**A crystal with the wanted bulk modulus among crystals of space group P6_3/mmc**

Which of the 15 crystals of space group P6_3/mmc has a bulk modulus of 43.55 GPa, give or take 4.00 GPa? I checked one candidate at a time with SevenNet-0 calculations in SevenNet 0.13.0. Here is the volume per atom for each candidate, taken from earlier calculations:

\begin{tabular}{lr}
\hline
candidate & volume per atom (Å³) \\
\hline
Ta6In5 & 20.509 \\
Zr2TlC & 18.946 \\
Zr2GaC & 17.401 \\
Zr2SnC & 18.274 \\
WMo2N3 & 10.249 \\
Zr2InC & 18.580 \\
AlInTe3 & 32.417 \\
Zr2AlC & 17.592 \\
ScInSe3 & 27.387 \\
Sr2Ge & 32.727 \\
CaAgAs & 22.625 \\
LaCrO3 & 14.643 \\
ScTlS2 & 23.446 \\
Sr3BPO3 & 19.596 \\
AlAuSe2 & 24.028 \\
\hline
\end{tabular}

To choose, I relied on what earlier results show for crystals of space group P6_3/mmc: where the volume per atom is larger, the bulk modulus is mostly lower.

I started with AlAuSe2, which gave 58.50 GPa. With the result too high, ScInSe3 came next because of its larger volume per atom (27.387 Å³). It gave 54.95 GPa. To bring the value down, I chose AlInTe3, with a larger volume per atom of 32.417 Å³, and it gave 41.37 GPa. That matches the target of 43.55 GPa, so the search among the crystals ended here after three runs.